This section searches 10 crystals of space group Pm-3m for a crystal with a Debye temperature of 647.7 K, allowing a deviation of 30.0 K. Calculations with PBE in VASP are carried out for one candidate after another. Values of the mean nearest-neighbour distance for the candidates are known from earlier calculations and are collected below.

| candidate | mean nearest-neighbour distance (Å) |
|---|---|
| BaB6 | 1.956 |
| CaB6 | 1.869 |
| Ga3AlN4 | 2.113 |
| Ba4SeO3 | 2.977 |
| Sc3PbB | 2.537 |
| SrB6 | 1.903 |
| Nb4CN3 | 2.217 |
| Mg3ZnO4 | 2.136 |
| Ti4CN3 | 2.134 |
| Ag4Br3Cl | 2.893 |

The choice is guided by earlier results for crystals of space group Pm-3m, in which a larger mean nearest-neighbour distance was mostly accompanied by a lower Debye temperature. For the first candidate, Ga3AlN4, the calculated Debye temperature is 759.3 K. This is too high, so the next candidate should have a larger mean nearest-neighbour distance: Nb4CN3, with 2.217 Å. It gives 648.1 K. This crystal meets the target of 647.7 K within the tolerance, and the search ends after two runs.